To find the pressure that gives BaSrZrTiO6 (Pmmm) a lattice parameter a of 4.0702 Å (within 0.0030 Å), I ran VASP 6.6.1 with PBE at several settings. The calculations can only be done at 0, 2, 4, 6 and 8 GPa, so those are the values to pick from.

First I tried 0 GPa. The result was 4.1201 Å.

The value is too high. From physics, pressure usually shortens the lattice parameters. So the next run uses 2 GPa. The result is 4.1027 Å.

A linear estimate from the last two runs puts the target near 5.7 GPa. I used 6 GPa, the closest setting available. The result was 4.0707 Å.

This lies within the tolerance of the target. The search took three runs.